## A search among crystals of the CsCl type that contain cobalt for a prescribed lattice parameter a

Using SevenNet 0.13.0 at the SevenNet-0 level, we calculate the lattice parameter a of 10 crystals of the CsCl type that contain cobalt one at a time until a value of 2.9790 Å, within 0.0090 Å, is found.

Known values of the mean atomic mass for all candidates are summarised as follows.

```
candidate	mean atomic mass (u)
CoPd	82.7
AlCo	43.0
CoW	121.4
HfCo	118.7
GaCo	64.3
CoSi	43.5
CoCu	61.2
MnCo	56.9
FeCo	57.4
CoGe	65.8
```

For crystals of the CsCl type that contain cobalt, earlier data suggest that the lattice parameter a is mostly larger where the mean atomic mass is higher, which is used to direct the search.

1. FeCo is calculated first and gives 2.8461 Å.
2. The result is below the target, so CoGe, with a higher mean atomic mass of 65.8 u, is calculated next and gives 2.9152 Å.
3. A linear estimate based on the two latest results gives a mean atomic mass of about 73.6 u. The closest remaining crystal, CoPd (82.7 u), yields 2.9989 Å.

On the basis of the results obtained and the rule guiding the search, the sought crystal is expected to have a mean atomic mass between 65.8 u and 82.7 u. None of the remaining untested candidates falls within this interval, and the search therefore ends without a match after three runs. The closest result was obtained for CoPd, at 2.9989 Å.